# Target density of states near the Fermi level for Ti3Co3SiGe2 (P-6): a search over the biaxial strain in the (0001) plane

I looked for the biaxial strain in the (0001) plane at which the density of states near the Fermi level of Ti3Co3SiGe2 (P-6) reaches 0.814 states/eV per atom, within 0.010 states/eV per atom, by calculating it with PBEsol in VASP 6.6.1. Only -2, -1, 0, +1 and +2 % can be used as settings.

I started at 0 %, which gives 0.777 states/eV per atom.

This is below the target, and a single run does not show which way to go, so I made a second run at -1 %. It gives 0.726 states/eV per atom.

Drawing a straight line through the two most recent results puts the target at roughly +0.7 %. The nearest setting I can use is +1 %. It gives 0.843 states/eV per atom.

Since the target of 0.814 states/eV per atom lies between the results of the adjacent settings 0 % and +1 %, and neither is within the tolerance, the search stops here without a match. I take +1 % as the closest setting (0.843 states/eV per atom). A linear estimate puts the target at about +0.6 %.